Target: a density of 7.68 g/cm³, within 0.20 g/cm³, among 14 crystals that contain bismuth. Each candidate is calculated in turn with r2SCAN in VASP 6.6.1.

Each candidate's mean atomic mass is known from the start. The values are as follows.

| candidate | structure | mean atomic mass (u) |
|---|---|---|
| Ba2LaCu2BiO7 | Pmm2 | 66 |
| YScBi2O6 | P3m1 | 65 |
| Ti3Bi | P6_3/mmc | 88 |
| Ba2Ag2BiAs | P-6m2 | 129 |
| BaBiO3 | C2/m | 79 |
| B12BiSb2As3P6 | Pm | 41 |
| BaPd2Bi2 | P4/mmm | 154 |
| TaBiO4 | P-4m2 | 76 |
| Ga2BiSb | Pmm2 | 118 |
| NbVBi2O8 | I-4m2 | 57 |
| LiBiTeO6 | Imma | 49 |
| LaBi3 | Cu3Au type | 191 |
| InAuPdBi | F-43m | 157 |
| VBiSe4 | Cmcm | 96 |

Previous results for crystals that contain bismuth indicate that a higher mean atomic mass mostly comes with a higher density. Candidates were chosen with this in mind.

For InAuPdBi, taken first, the density is 12.13 g/cm³. Since the last value exceeds the target, a candidate with a lower mean atomic mass is chosen. NbVBi2O8 (57 u) gives 6.35 g/cm³. A straight line through the last two points meets the target at a mean atomic mass of about 80 u. BaBiO3 is taken as nearest, at 79 u, and gives 7.87 g/cm³. This crystal is the one sought, and the search ends.